Which of the crystals that contain titanium meets a target effective hole mass

Which of 8 crystals that contain titanium has an effective hole mass of 0.886 mₑ, within 0.050 mₑ? The effective hole mass is calculated with r2SCAN+D3(BJ) in the unnamed code, one candidate at a time. Earlier calculations provide these band gaps for the candidates:

```
candidate              band gap (eV)
ZrTiSe2S4 (Pm)                 0.610
Zr3TiSe4S4 (Cm)                0.513
KTi2BiO6 (C2/m)                2.832
ZrTiSe3S3 (Pm)                 0.745
MgTiO3 (R3c)                   3.904
TiSiO4 (Cmmm)                  1.496
Na2La2Ti3O10 (I4/mmm)          2.587
ZrHfTi2S8 (P-1)                0.553
```

Within crystals that contain titanium, earlier results indicate that the effective hole mass is mostly larger where the band gap is larger. This guides which candidate comes next. For Zr3TiSe4S4, the first candidate, the effective hole mass comes out as 0.291 mₑ. Since the result lies below the target, TiSiO4 comes next, with a larger band gap of 1.496 eV. Its value is 1.735 mₑ. Linear estimate: a band gap of about 0.918 eV. Nearest remaining candidate: ZrTiSe3S3, at 0.745 eV, giving 0.516 mₑ. The search ends without a match. The results so far and the rule that guided the search indicate that the wanted crystal should have a band gap between 0.745 eV and 1.496 eV, but no untried candidate falls in that range. The closest result was that of ZrTiSe3S3, at 0.516 mₑ.